### Tuning the mean nearest-neighbour distance of AlPtMo6 (Pm-3) by strain along [110] under uniaxial stress

For AlPtMo6 (Pm-3), the strain along [110] under uniaxial stress is varied until the mean nearest-neighbour distance is within 0.0002 Å of 2.5293 Å. The runs use PET-OMat-S in UPET. The available settings are limited to -3, -1.5, 0, +1.5 and +3 %.

The initial run is at -1.5 %. It gives 2.5202 Å.

The last result is too low. Given that stretching a crystal usually moves its atoms apart, the search moves to 0 %. This setting yields 2.5293 Å. This meets the target within the tolerance. The search ends after two runs.